# Identifying a candidate with the required maximum zone-centre phonon frequency without LO shift among crystals with the cubic Laves structure

Among 12 crystals with the cubic Laves structure, one is sought whose maximum zone-centre phonon frequency without LO shift equals 252 cm⁻¹ to within 10 cm⁻¹. Calculations with PBE in SIESTA are made for a single candidate at a time. The volume per atom of each candidate is known from earlier calculations and is listed below.

| candidate | volume per atom (Å³) |
|---|---|
| NaAu2 | 20.97 |
| YAl2 | 20.29 |
| MgPt2 | 17.59 |
| Au2Bi | 21.94 |
| Cu2Au | 13.89 |
| LiAg2 | 20.05 |
| ScAl2 | 18.23 |
| NbZn2 | 14.91 |
| NaPt2 | 18.12 |
| MgAl2 | 18.96 |
| SrPd2 | 20.69 |
| Au2Pb | 22.07 |

The choice is guided by earlier results for crystals with the cubic Laves structure, in which a larger volume per atom usually accompanies a lower maximum zone-centre phonon frequency without LO shift.

NbZn2 is taken first, and its maximum zone-centre phonon frequency without LO shift is 418 cm⁻¹. With the value above the target, a candidate with a larger volume per atom is needed, and MgAl2 (18.96 Å³) gives 434 cm⁻¹. The result for MgAl2 moved away from the target, against the rule of thumb, so the volume per atom is evidently not the only factor. The search continues. Since the result is above the target, Au2Bi is chosen next for its larger volume per atom of 21.94 Å³. Its result is 193 cm⁻¹. Drawing a straight line through the two latest results gives a volume per atom of about 21.21 Å³. NaAu2, with 20.97 Å³, is the nearest of those remaining and gives 218 cm⁻¹. Linear estimate from the last two results: volume per atom about 19.65 Å³. Closest remaining candidate: LiAg2, at 20.05 Å³. Result: 251 cm⁻¹. The result is within tolerance of the target, which identifies this as the crystal sought.